The goal is a bulk modulus of 58.97 GPa, within 7.00 GPa. The candidates are 14 crystals of four elements. We calculate them one after the other with SevenNet-l3i5, using SevenNet.

The table below shows the mean nearest-neighbour distance for each candidate. These values come from earlier calculations.

```
candidate    structure  mean nearest-neighbour distance (Å)
HfTi2SiO8         P2/m                                 1.91
VWCN              P3m1                                 2.13
ScAlCdTe4          I-4                                 2.71
Be2Si2AsP3          Pm                                 2.20
Sr2HfPbO6       P4/mmm                                 2.26
YAl2GaN4          P2/m                                 2.09
CoNiCuGe2           Pm                                 2.41
Mg2HfSiAs4         I-4                                 2.48
AlGaPbO4            Cc                                 1.86
AlGa3Ag4Te8         C2                                 2.70
CaRuSeO2        P4/mmm                                 2.26
ZrHfGe2O6       P4/mmm                                 2.19
La2ScGaO6        Fm-3m                                 2.13
BaSrIrO4          I4mm                                 2.20
```

Among crystals of four elements, the bulk modulus is mostly lower where the mean nearest-neighbour distance is larger. This is known from earlier results. We choose candidates with it in mind.

The search begins with BaSrIrO4, which gives 112.74 GPa. This is too high. So we pick a crystal with a larger mean nearest-neighbour distance: CoNiCuGe2, with 2.41 Å. It gives 152.49 GPa. With CoNiCuGe2, we are further from the target than before. The rule of thumb is not exact, and the mean nearest-neighbour distance is not the whole story. We continue. Since the value is too high, we move to a larger mean nearest-neighbour distance. The candidate is AlGa3Ag4Te8 (2.70 Å), which gives 39.17 GPa. This falls short. We try Mg2HfSiAs4, with a smaller mean nearest-neighbour distance of 2.48 Å. It gives 52.75 GPa. So this crystal is the one we wanted. We stop.